Choosing the biaxial strain in the (100) plane that gives HfWO5 (C2) a wanted volume per atom

This search concerns HfWO5 (C2) and its volume per atom. The target is 12.9 Å³, with a tolerance of 0.1 Å³. The setting to vary is the biaxial strain in the (100) plane, and the runs use r2SCAN in VASP. The available settings are limited to 0, +1.2, +2.4 and +3.6 %.

The first setting tried is 0 %. The calculation gives 12.2 Å³.

The current value is too low. From physics, stretching a crystal usually gives it more volume. The search therefore moves to +1.2 %. This run gives 12.4 Å³.

A straight line through the last two runs reaches the target at about +4.2 %. The nearest available setting is +3.6 %. It gives 12.9 Å³.

This is within the tolerance of the target. The search stops here.